**Finding the biaxial strain in the (11-20) plane that gives WMoN2 (P-3m1) a chosen strain normal to the plane**

We want the biaxial strain in the (11-20) plane that brings the strain normal to the plane of WMoN2 (P-3m1) to 0.72 %, to within 0.20 %. Calculations with PBEsol in Quantum ESPRESSO 7.5 are used to find it. The workflow can run calculations only at -2, -1, +1 and +2 %.

We start at +1 % and obtain -0.74 %. So far the result is too low, and a crystal that is stretched in a plane usually gets thinner across it. The search therefore moves to -2 %, on the side that corrects this, and obtains 1.67 %. The linear estimate from the last two runs is about -0.8 %, so the next run is at -1 %, the nearest available setting. It gives 0.79 %. This meets the target: at -1 % the value is 0.79 %. The search took three runs.